### A crystal of the required electron affinity among films with (001) faces

The target was an electron affinity of 1.270 eV, with a tolerance of 0.100 eV, and the candidates were 13 films with (001) faces. Each run used LDA in GPAW and covered a single candidate.

The table below lists the band gap of each candidate, taken from earlier calculations.

```
candidate      crystal structure                     film  band gap (eV)
NaF(001)               rock salt                    6.8 Å           5.88
FeS2(001)                      –    8 Å, S at the surface           0.40
MgO(001)               rock salt                   12.5 Å           3.81
Sc2AlN3(001)                Cmcm                    8.7 Å           0.55
RbKF2(001)                     –   11 Å, K at the surface           5.38
Sn2Pb3S5(001)                  –  15 Å, Sn at the surface           0.46
LiBr(001)              rock salt                   13.5 Å           4.91
Ta2O5(001)                  C2/m                   10.3 Å           1.98
Al2O3(001)                  C2/m                   21.7 Å           3.04
LiBeAs(001)               P4/nmm                   18.2 Å           1.03
Hf3TiO8(001)                Immm                   10.0 Å           1.53
YN(001)                rock salt                    7.2 Å           0.18
SrCa2S3(001)                   –   9 Å, Ca at the surface           2.32
```

The choice was guided by earlier results for films with (001) faces: among them, a larger band gap mostly came with a smaller electron affinity. Starting with Ta2O5(001), we found an electron affinity of 4.589 eV. Since the last result was too high, a candidate with a larger band gap was taken. For NaF(001) (5.88 eV), 1.281 eV was obtained. The result was within the tolerance of the target, which identified this crystal as the one sought.